In this example, the question is which of 11 crystals that contain tin has a mean nearest-neighbour distance of 2.642 Å, within 0.020 Å. We calculate the mean nearest-neighbour distance for one candidate at a time, using PBE in VASP 6.6.1.

Before starting, here is the mean atomic mass of each candidate, which is already known.

| candidate | structure | mean atomic mass (u) |
|---|---|---|
| Mg2SnS4 | Pnma | 42.22 |
| Zn5Sn7 | I4mm | 96.49 |
| SrZnPdSn2 | I-4m2 | 99.37 |
| MgZnSiSnN4 | I-4 | 36.56 |
| CoCuSnBi | P3m1 | 112.54 |
| HfSi2SnSe8 | Pmmm | 82.09 |
| Ag3Au3Sn2 | Pm | 143.99 |
| AlSn | R-3m | 72.85 |
| Mn2CoSn | F-43m | 71.88 |
| YGaSn | P-62m | 92.45 |
| PrAuSn | P6_3/mmc | 152.20 |

Here a trend helps: among crystals that contain tin, a higher mean atomic mass mostly goes with a larger mean nearest-neighbour distance, according to earlier results. This guides which candidate to try next.

1. Starting with AlSn, the calculation yields 3.134 Å.
2. Because the result is too high, we choose MgZnSiSnN4, whose mean atomic mass of 36.56 u is lower. Its result is 1.890 Å.
3. Next, we draw a straight line through the last two results. It meets the target near a mean atomic mass of 58.50 u, so we take Mn2CoSn, the closest remaining candidate at 71.88 u, and get 2.654 Å.

This is the crystal we were looking for, so the search is finished.